For Si2N2O (Cmc2_1), the biaxial strain in the (010) plane is changed until the band gap is 4.763 eV, within 0.030 eV. All runs are done with PBEsol in Quantum ESPRESSO. Only the values 0, +1.2, +2.4 and +3.6 % can be sampled in the calculations.

We start at 0 %. The result is 4.955 eV.
Run one used the outermost setting, and the value came out too high. The remaining settings are all on one side. The search moved to +1.2 %. This run gave 4.744 eV.
At +1.2 %, the value is 4.744 eV. This meets the target of 4.763 eV. The search took two runs.
The runs, interpolated, place an exact 4.763 eV at about +1.09 %.